**Finding a crystal with a chosen Drude plasma energy among crystals of space group I4/mmm**

We look for a crystal with a Drude plasma energy of 4.769 eV, give or take 0.100 eV, among 12 crystals of space group I4/mmm. Each candidate is calculated in turn with PBE in GPAW. For each candidate, the Fermi velocity from earlier calculations is listed here.

```
candidate  mean Fermi velocity (×10⁵ m/s)
NbPd3                                4.41
W2Mo                                 6.96
Hf2Zn                                3.89
WMo2                                 6.91
TiAl2W                               4.28
Pt2Si                               10.42
Al3Ni                                6.76
YAu2                                 6.32
TaAs2                                8.67
LaC2                                 7.12
TiGa3                                5.41
Zr2Zn                                3.17
```

Among crystals of space group I4/mmm, a higher Fermi velocity mostly goes with a higher Drude plasma energy, according to earlier results. This guided which candidate to try next. We start with TaAs2, which gives 8.120 eV. To bring the value down, we take TiAl2W, which has a lower Fermi velocity (4.28 ×10⁵ m/s). This gives 4.543 eV. A linear estimate from the last two results gives a Fermi velocity of about 4.56 ×10⁵ m/s. The closest remaining candidate is NbPd3, at 4.41 ×10⁵ m/s. It gives 4.370 eV. With NbPd3 the value went the wrong way, contrary to the rule of thumb. This shows that the Fermi velocity alone does not decide the result, and the search goes on. To bring the value up, we take TiGa3, which has a higher Fermi velocity (5.41 ×10⁵ m/s). This gives 4.534 eV. The next candidate is chosen with a straight line through the last two results, which meets the target at a Fermi velocity of about 6.84 ×10⁵ m/s. This is closest to WMo2 (6.91 ×10⁵ m/s), which gives 7.867 eV. A straight-line estimate through the latest two results gives a Fermi velocity of about 5.52 ×10⁵ m/s. Of the candidates not yet calculated, YAu2 lies nearest, at 6.32 ×10⁵ m/s, and yields 4.739 eV. This is within the tolerance of the target value, so this crystal is the one we wanted and no further candidates need to be checked.